Aim of this series: pick out, from 13 crystals with the spinel structure, a crystal with a band gap of 6.10 eV within 0.20 eV, calculating one candidate at a time with r2SCAN in GPAW 26.7.0. The calculations started from structures already relaxed with PBEsol. The mean atomic mass of each candidate was already known:

| candidate | mean atomic mass (u) |
|---|---|
| Cu2WO4 | 53.56 |
| MgRh2O4 | 42.02 |
| MgAl2O4 | 20.32 |
| MgIn2O4 | 45.42 |
| Li2MoO4 | 24.83 |
| MgGa2O4 | 32.54 |
| FeCo2S4 | 43.14 |
| Co2NiS4 | 43.54 |
| CaY2Se4 | 76.25 |
| FeNi2S4 | 43.07 |
| Al2CdS4 | 42.09 |
| Na2MoO4 | 29.42 |
| FeNi2Te4 | 97.66 |

For crystals with the spinel structure, earlier results showed mean atomic mass and band gap moving in opposite directions: where the mean atomic mass was higher, the band gap was mostly smaller. The candidates were chosen accordingly.

The first crystal calculated was MgRh2O4, with a result of 1.57 eV.

Since the value was too low, the next candidate needed a lower mean atomic mass. MgAl2O4, at 20.32 u, was run and gave 6.16 eV.

That matched the target of 6.10 eV within the tolerance, and the search among crystals stopped here.